The lattice parameter a of InB2N3 (P6_3/mcm) as a function of share of B replaced by Ga

We search for the share of B replaced by Ga that brings the lattice parameter a of InB2N3 (P6_3/mcm) to 5.437 Å, with a tolerance of 0.050 Å. Each run uses rev-vdW-DF2 in VASP. The calculations can be set up for the following settings and no others: 0, 25, 50, 75 and 100 %.

We start at 0 % and obtain 4.896 Å. The first result, taken at an end of the range, was too low. This leaves only one direction open. Running with 25 % gives 5.128 Å. A straight line through the last two points hits the target at about 58 %. At 50 %, the closest available, we obtain 5.329 Å. A straight line through the last two runs reaches the target at about 63 %. The nearest available setting is 75 %, which gives 5.562 Å. The target of 5.437 Å falls between the results for 50 % and 75 %. These are neighbouring settings, and no setting between them is available. Neither result is close enough. The nearest is 50 %, with 5.329 Å, and a straight line between the two results reaches the target at roughly 62 %.

Below, the runs described above are listed in the order they were made.

| share replaced (%) | a (Å) |
|---|---|
| 0 | 4.896 |
| 25 | 5.128 |
| 50 | 5.329 |
| 75 | 5.562 |